**Finding the strain along [11-20] under uniaxial stress that gives ZnCdTe2 (P3m1) a target transverse strain**

I look for the strain along [11-20] under uniaxial stress at which the transverse strain of ZnCdTe2 (P3m1) comes to −0.493 %, within 0.050 %, using bond-order in LAMMPS. I could only run the calculations at -1.5, -0.75, +0.75 and +1.5 %.

At −1.5 %, the first result is 0.443 %. Because a crystal that is stretched in one direction usually shrinks across it and the current value is too high, the next setting to try is −0.75 %. It gives 0.206 %. The last two runs, joined by a straight line, point to about +1.46 %. I take +1.5 % as the nearest setting and obtain −0.469 %. With this, the search is done. The result is within the tolerance, and it took three runs.